## Finding a wanted electronic permittivity among crystals that contain gallium

The task is to find, among 13 crystals that contain gallium, one with an electronic permittivity of 5.020, to within 0.200. Each candidate needs its own r2SCAN calculation in the unnamed plane-wave code. The following table shows, for each candidate, the minimum direct gap that earlier calculations report.

| candidate | minimum direct gap (eV) |
|---|---|
| YAlGaN3 (P3m1) | 1.918 |
| Zn2GaCuS4 (I-42m) | 1.748 |
| ScAl3Ga2N6 (P3m1) | 3.505 |
| YGa2N3 (P3m1) | 1.790 |
| Mg2GaAuS4 (I-42m) | 2.004 |
| Al2GaP3 (P3m1) | 2.528 |
| GaIn3O6 (R3) | 2.141 |
| GaAlN2 (R-3m) | 3.582 |
| Ga6AsP5 (P3m1) | 1.420 |
| GaAgO2 (P6_3/mmc) | 2.318 |
| Sc2GaN3 (Cmc2_1) | 1.410 |
| AlGaTe5 (I-4) | 1.732 |
| Ga3AsP2 (P3m1) | 1.715 |

For crystals that contain gallium, previous calculations show that minimum direct gap and electronic permittivity mostly move in opposite directions. A larger minimum direct gap thus points to a lower electronic permittivity, and we choose accordingly.

First you compute YAlGaN3 and get 7.385.

Too high, so you choose GaAgO2, whose minimum direct gap is larger at 2.318 eV. The calculation gives 5.576.

From a linear estimate, the target sits at a minimum direct gap of about 2.441 eV. Al2GaP3, with 2.528 eV, is the nearest candidate left and gives 7.976.

Al2GaP3 goes against the rule of thumb and takes the value further from the target. Clearly the minimum direct gap alone does not decide, and you carry on. To bring the value down, you take ScAl3Ga2N6, with a larger minimum direct gap (3.505 eV), and obtain 5.017.

The value is close enough to 5.020, so this crystal is the answer.